# Finding the biaxial strain in the (11-20) plane for a target mean nearest-neighbour distance in MoP (WC type)

At which biaxial strain in the (11-20) plane does the mean nearest-neighbour distance of MoP (WC type) come to 2.4633 Å, within 0.0030 Å? This is answered with calculations in VASP 6.6.1, using r2SCAN. Calculations are available only at -2, -1, 0, +1 and +2 %.

We begin with a run at 0 %. This gives 2.4538 Å. The current value is too low. From physics, stretching a crystal usually moves its atoms apart. The search therefore moves to +1 %. This run gives 2.4632 Å. The result lies within the tolerance. The search took two runs in total.